Tuning the phonon-limited electron mobility at 300 K across the stress of C (diamond) by strain along [110] under uniaxial stress

At which strain along [110] under uniaxial stress does C (diamond) have a phonon-limited electron mobility at 300 K across the stress of 2271.01 cm²/(V s), to within 9.00 cm²/(V s)? We address this with r2SCAN calculations in VASP. Mobilities combine HSE06 bands (VASP) with GGA electron–phonon couplings (Quantum ESPRESSO). Calculations could be carried out at -2.4, -1.6, -0.8 and 0 % and at no other settings.

We begin at 0 %. The result is 1996.97 cm²/(V s). Since the first setting lies at one end of the range, a result that is too low leaves only one side open. The search moves to -1.6 %. This run gives 2291.12 cm²/(V s). The target lies between the results at -1.6 % and 0 %. The next run is at -0.8 %, between them. It gives 2248.09 cm²/(V s). Neither -1.6 % nor -0.8 % gives a result within the tolerance. Their results lie on opposite sides of the target of 2271.01 cm²/(V s). The closest value is 2291.12 cm²/(V s), from -1.6 %. Linear interpolation between them gives approximately -1.23 %.

All runs are collected in the following table. They appear in the order in which they were carried out.

| strain (%) | phonon-limited electron mobility at 300 K across the stress (cm²/(V s)) |
|---|---|
| 0 | 1996.97 |
| -1.6 | 2291.12 |
| -0.8 | 2248.09 |